# Which of the crystals that contain phosphorus has the wanted volume per atom

The task: among 13 crystals that contain phosphorus, find a crystal with a volume per atom of 20.197 Å³, within 0.600 Å³. VASP 6.6.1 with PBEsol calculates one candidate after another.

For every candidate, we already know the mean atomic mass, listed here:

```
candidate     structure  mean atomic mass (u)
KBaInP2           P-4m2                 70.64
In10Sb3As6P          P1                 99.70
Ga7AsP6             R3m                 53.49
Al2In2SbP3         Amm2                 62.29
KAg2PS4           I-42m                 51.76
Ga5AsP2N2         I-4m2                 51.35
Ta3V3AsP5            Cm                 77.12
Y3Sc3FeSbP           Pm                 67.80
AlGaIn2As2P2         Pm                 67.27
Zn4P2S           P4/mmm                 50.79
Mg4PbAs2P2       P4/mmm                 57.36
ScAlP2           P4/mmm                 33.47
NbPO5            P4/nmm                 29.12
```

Among crystals that contain phosphorus, a higher mean atomic mass mostly goes with a larger volume per atom, as earlier results show. The search uses this to choose its candidates.

The first candidate, Al2In2SbP3, gives 24.819 Å³. This is too high, so the next candidate has a lower mean atomic mass: Zn4P2S, with 50.79 u. It gives 17.144 Å³. A linear estimate gives a mean atomic mass of about 55.36 u. Ga7AsP6 comes nearest among the remaining candidates, with 53.49 u, and its result is 20.429 Å³. This value meets the target of 20.197 Å³, so the search has found its crystal.